For RuSb2 (Pnnm), we are looking for the biaxial strain in the (001) plane that gives a mean nearest-neighbour distance of 2.713 Å within 0.006 Å. Each run is a PBE calculation in VASP 6.6.1. We can carry out the calculations at -2.4, -1.2, 0, +1.2 and +2.4 %, and at no other settings.

Starting from 0 %, we get 2.649 Å.

Our current value is too low, and stretching a crystal usually moves its atoms apart. That tells us which side to search, so the next setting was +2.4 %, giving 2.709 Å. With that inside the tolerance, we can stop. The search used two runs altogether.